There are 13 crystals of space group P3m1 to choose from, and the target is a volume per atom of 21.87 Å³, within 0.70 Å³. Each candidate gets its own revTPSS calculation in VASP 6.6.1. Each candidate comes with a known mean atomic mass, shown in the following table.

\begin{tabular}{lr}
\hline
candidate & mean atomic mass (u) \\
\hline
SnPbSeS & 109.24 \\
GaIn2P3 & 65.38 \\
ScAlN2 & 24.99 \\
TiNbCrN3 & 39.13 \\
Si5Ge2Sn & 50.55 \\
Si5C & 25.41 \\
Ga2AsP & 61.34 \\
YSc3In4N8 & 49.69 \\
Co2Ni6Si3Ge & 52.24 \\
B2PN & 16.65 \\
Hg2SeS & 128.05 \\
GaInP2 & 61.62 \\
Si3Ge & 39.22 \\
\hline
\end{tabular}

A useful pattern holds for crystals of space group P3m1 in earlier results: a higher mean atomic mass mostly comes with a larger volume per atom. A calculation for Hg2SeS opens the search and yields 28.28 Å³. Above the target, then. Next in line is SnPbSeS, chosen for its lower mean atomic mass of 109.24 u, and it gives 27.43 Å³. Since the value is above the target, GaIn2P3 follows, its mean atomic mass of 65.38 u being lower. It returns 24.01 Å³. Joining the last two results with a straight line points to a mean atomic mass of roughly 37.94 u. That makes TiNbCrN3, with 39.13 u, the next choice. It returns 9.68 Å³. A linear estimate aims at a mean atomic mass of about 61.46 u, and Ga2AsP, at 61.34 u, is the nearest candidate remaining. It gives 21.54 Å³. This crystal fits, and the search ends here.